Among 9 crystals of space group P3m1, we look for one with a mean nearest-neighbour distance of 2.200 Å, within 0.020 Å. The mean nearest-neighbour distance is calculated for one candidate at a time with PBEsol in VASP.

To guide the choice, the table below gives the mean atomic mass of each candidate, which is known in advance.

```
candidate   mean atomic mass (u)
TiNbMoN3                   46.46
Ti3Al2W3C4                 66.43
AlIn7Sb5N3                 92.60
Ti2CoCuSn2                 75.94
Ga2BiAs                   105.84
ZrTiRuN3                   47.03
Zn3CdS4                    54.60
Zr2TiMoN4                  47.79
MgCu5Se3S3                 56.26
```

Among crystals of space group P3m1, a higher mean atomic mass has mostly gone together with a larger mean nearest-neighbour distance in earlier results, and the search makes use of this.

For MgCu5Se3S3, tried first, the mean nearest-neighbour distance is 2.266 Å.

To bring the value down toward the target, we take Zr2TiMoN4, with a lower mean atomic mass of 47.79 u. Its result is 2.212 Å.

The value now falls within the accepted range around the target, so this is the crystal the search was after.